### Finding the share of Zn replaced by Mg that gives ZnO (zinc blende) a target shear modulus

Here I determine, with PET-OMat-S calculations in UPET 0.3.1, the share of Zn replaced by Mg at which ZnO (zinc blende) has a shear modulus of 49.0 GPa within 0.6 GPa. The available settings are 0, 25, 50, 75 and 100 %, and I have no runs between them.

Starting at 0 %, I get 41.2 GPa. The first run uses the setting at one end of the range and gives a value that is too low. Only settings on one side remain, so 25 % comes next. It gives 42.8 GPa.

The direction was right, the step too small. At 50 %, further on, I get 45.6 GPa. Drawing a straight line through the last two results, I expect the target at about 80 %. At 75 %, the nearest setting, I get 48.7 GPa. That is close enough to the target of 49.0 GPa, and the search ends here.